The question here is at which biaxial strain in the (001) plane the volume per atom of Sr2WO5 (Pnma) reaches 14.805 Å³, within 0.020 Å³. I answer it with calculations using MACE-MPA-0 in MACE. For reference, the settings that can be run are 0, +1, +2 and +3 %. Values in between cannot be computed directly.

Starting at 0 %, the calculation gives 14.405 Å³. So far the result is too low. It is known that stretching a crystal usually gives it more volume. That points to +2 % as the next setting, and it gives 14.807 Å³. This meets the target of 14.805 Å³ within the tolerance, which ends the search. Interpolated between the runs, 14.805 Å³ exactly corresponds to roughly +1.99 %.